Setting the strain along [0001] under uniaxial stress so that Ga4TeSe3 (P3m1) has the required minimum direct gap

We seek the strain along [0001] under uniaxial stress at which Ga4TeSe3 (P3m1) has a minimum direct gap of 1.163 eV (tolerance 0.009 eV). The minimum direct gap is calculated with HSE06@PBE, using GPAW. Before these calculations, the structures were relaxed with PBE+D3(BJ). The runs are restricted to -0.5, 0, +0.5 and +1 %, and no other settings are available.

We start at 0 % and obtain 1.094 eV. Too low, but the direction cannot be judged from one point. A second run at +1 % gives 1.182 eV. The results at 0 % and +1 % bracket the target. At +0.5 %, between them, we obtain 1.138 eV. Neither +0.5 % nor +1 % gives a result within the tolerance, although the target of 1.163 eV lies between them and no setting exists in between. The closest result is that of +1 %, namely 1.182 eV. A straight line through the two results meets the target at about +0.78 %.